Which share of Si replaced by Sn gives SiGe3 (Cm) the wanted formation energy

The aim is to find the share of Si replaced by Sn at which the formation energy of SiGe3 (Cm) comes to 0.064 eV/atom, within 0.002 eV/atom, using r2SCAN calculations in GPAW. The accessible settings are limited to 0, 33.3, 66.7 and 100 %, and no intermediate values can be run.

The first run, at 0 %, gives 0.031 eV/atom. With the first run at the end of the available range and its result too low, all remaining candidates lie on one side. 33.3 % is tried next and gives 0.053 eV/atom. Since the last step was too small, the next run goes further, to 66.7 %, and gives 0.060 eV/atom. Drawing a straight line through the last two results points to about 86 %. At 100 %, the nearest setting available, the result is 0.065 eV/atom. Here the result falls within the tolerance, which concludes the search.